Identifying which of the crystals that contain aluminium meets a set bulk modulus

This search looked for a crystal among 11 crystals that contain aluminium whose bulk modulus was 143 GPa to within 5 GPa. Each candidate was calculated separately with PET-OMAD-S in UPET 0.3.1.

Values of volume per atom for each candidate, taken from earlier calculations, were as follows.

\begin{tabular}{lrr}
\hline
candidate & structure & volume per atom (Å³) \\
\hline
Al2CdS4 & I-4 & 22.092 \\
Al5W & P6\_322 & 15.114 \\
Zn3Al2Ge3N8 & Cmm2 & 11.291 \\
ScAlGa4N6 & P3m1 & 11.682 \\
AlGa2In5P8 & Pm & 23.398 \\
Al6AsN5 & P31m & 11.974 \\
Al3Ga2SbAs4 & R3m & 24.016 \\
Sc2Al3Ga3N8 & Pm & 11.708 \\
Al4AsP3 & Pm & 21.660 \\
AlGa2In3Sb6 & Cm & 31.563 \\
AlGaS3 & R3c & 17.523 \\
\hline
\end{tabular}

Earlier results for crystals that contain aluminium showed that those with a larger volume per atom mostly had a lower bulk modulus. This guided the choice of candidates.

AlGaS3 was calculated first and gave 96 GPa.

The result was below the target, so the next candidate had a smaller volume per atom. This was Sc2Al3Ga3N8 (11.708 Å³), which gave 174 GPa.

A straight line through the last two results gave about 14.019 Å³ for the volume per atom at the target. The candidate left closest to this was Al5W, at 15.114 Å³, and it gave 141 GPa.

This crystal was within the tolerance of the target, and the search ended after three runs.